# Identifying a crystal with a given formation energy among crystals of space group I4mm

Among 10 crystals of space group I4mm, we look for a formation energy of -0.4887 eV/atom, allowing a tolerance of 0.1000 eV/atom. The formation energy is computed with PBE in CP2K 2026.2, one candidate at a time.

The mean atomic mass of each candidate is already known and is listed below.

```
candidate   mean atomic mass (u)
ZrMoO5                      38.2
Sr3HfVO7                    50.4
TiCuPbO4                    54.7
NbAlPb2O6                   63.0
TaVO5                       44.6
Sr3HfSnO7                   56.0
In2Ni3Ag                    85.6
CdSn4Te4Se                 117.7
RuWO5                       52.1
TaVSe5                      89.5
```

Among crystals of space group I4mm, a higher mean atomic mass has mostly gone together with a higher formation energy in earlier results, and the choice of candidates is guided by this.

We start with ZrMoO5, which gives -2.3674 eV/atom. Because this is too low, the search moves to In2Ni3Ag, a crystal with a higher mean atomic mass of 85.6 u. Its result is 0.0693 eV/atom. With the result above the target, we continue with NbAlPb2O6, whose mean atomic mass is lower at 63.0 u. It gives -2.0891 eV/atom. The search ends here without a match for the target of -0.4887 eV/atom. The results obtained so far, read alongside the guiding rule, indicate that the wanted crystal should have a mean atomic mass between 63.0 u and 85.6 u. No candidate that remains untried has a mean atomic mass in this interval. Of the crystals computed, In2Ni3Ag came closest, with a value of 0.0693 eV/atom.